We look for a crystal with a bulk modulus of 80.4 GPa, allowing 3.0 GPa, among 13 crystals that contain aluminium. One candidate at a time is calculated with PET-OMat-S in UPET 0.3.1.

For each candidate, the volume per atom is already known from previous calculations:

```
candidate     structure  volume per atom (Å³)
Al3GaIn2As6        P3m1                 25.52
Al5Ag3             Amm2                 16.89
Al2Ga3SbAs3P         Cm                 24.31
Al2InP3          Cmc2_1                 22.50
Al3SbPN            P3m1                 19.40
AlGeAsSe         P4/mmm                 20.37
Al3InP4           P-43m                 22.11
Al5GaAsP5          Pmm2                 21.29
ScAl2GaN4          P4mm                  9.66
AlAuTe2            P3m1                 31.62
Al4Ni3Cu2Pt        P3m1                 14.01
TiNbAl12W2       I4/mmm                 15.53
Al4CuRu          P4/mmm                 16.64
```

For crystals that contain aluminium, previous results suggest a simple guide: where the volume per atom is larger, the bulk modulus is mostly lower. The candidates are picked with this in mind.

The search starts with Al2InP3, which gives 74.0 GPa. The value is too low. A smaller volume per atom should help, so Al5GaAsP5 (21.29 Å³) is next. Its result is 78.5 GPa. The search ends with Al5GaAsP5, whose value of 78.5 GPa meets the target of 80.4 GPa. It took two runs.